# A phonon-limited resistivity at 300 K to order: picking from crystals that contain carbon

The goal is a crystal with a phonon-limited resistivity at 300 K of 14.00 μΩ cm, within 0.90 μΩ cm, from a pool of 11 crystals that contain carbon. Calculations with r2SCAN, run in the unnamed code, check the candidates one by one.

Earlier calculations give the Fermi velocity of each candidate, as listed below.

| candidate | structure | mean Fermi velocity (×10⁵ m/s) |
|---|---|---|
| ZrVC2 | P-6m2 | 4.151 |
| Ti2GaC | R-3m | 4.700 |
| Hf2InC | R-3m | 6.791 |
| Ti2AlC | R-3m | 4.535 |
| V2GaC | R-3m | 3.267 |
| Hf2CN | R-3m | 9.379 |
| W2SiC | P-6m2 | 5.147 |
| TiMoC2 | P-3m1 | 3.508 |
| Zr2CN | P4/mmm | 8.529 |
| TaNbCN | Pmm2 | 3.834 |
| HfAlC2 | P-6m2 | 4.127 |

A pattern from earlier results for crystals that contain carbon helps here: those whose Fermi velocity is higher mostly have a phonon-limited resistivity at 300 K that is lower.

1. Calculated first, TiMoC2 yields a phonon-limited resistivity at 300 K of 69.57 μΩ cm.
2. Since the result is too high, the search turns to Hf2CN, whose Fermi velocity is higher at 9.379 ×10⁵ m/s. Its result is 11.08 μΩ cm.
3. The last two results, taken along a straight line, suggest a Fermi velocity of about 9.086 ×10⁵ m/s. Among the remaining candidates, Zr2CN with 8.529 ×10⁵ m/s lies closest. Its result is 14.60 μΩ cm.

This is the crystal the search was looking for, found after three runs.